Here 9 crystals of space group R3 that contain oxygen are searched for a Young's modulus of 274.7 GPa, within 7.0 GPa. LDA runs in CP2K take them one after another.

Known from earlier calculations, the mean nearest-neighbour distance values of the candidates are as follows.

```
candidate,mean nearest-neighbour distance (Å)
Al2GaInO6,1.899
ScGaIn2O6,2.017
CdBiO3,2.177
TiCd2SnO6,2.000
Mg2TiSiO6,1.843
Cd2BiSbO6,2.093
Al3BiO6,1.910
MgTi2GeO6,1.917
Al3GaO6,1.857
```

Among crystals of space group R3 that contain oxygen, those with a larger mean nearest-neighbour distance mostly have a lower Young's modulus, according to earlier results. The choice follows that. Al3GaO6 comes first, with a Young's modulus of 360.9 GPa. Above target, so TiCd2SnO6 is chosen for its larger mean nearest-neighbour distance of 2.000 Å. It yields 136.3 GPa. A straight line through the last two results puts the target at a mean nearest-neighbour distance of about 1.912 Å. Closest among those left is Al3BiO6 (1.910 Å), which gives 258.4 GPa. Joining the last two results by a straight line points to a mean nearest-neighbour distance of roughly 1.898 Å. Al2GaInO6 lies nearest with 1.899 Å and yields 273.6 GPa. That matches 274.7 GPa within the tolerance, so this is the crystal.